Sn4Se3S5 (Cm): volume per atom against biaxial strain in the (001) plane

The task is to find the biaxial strain in the (001) plane for which the volume per atom of Sn4Se3S5 (Cm) equals 23.60 Å³, allowing 0.06 Å³. Runs are done with PBEsol in VASP. Only -3, -2, -1 and 0 % can be run, and nothing else is available.

At 0 % the result is 24.37 Å³. The result is too high, and stretching a crystal usually gives it more volume. Moved to −2 % accordingly, which gives 23.61 Å³. This is close enough to 23.60 Å³, so the search ends here, after two runs.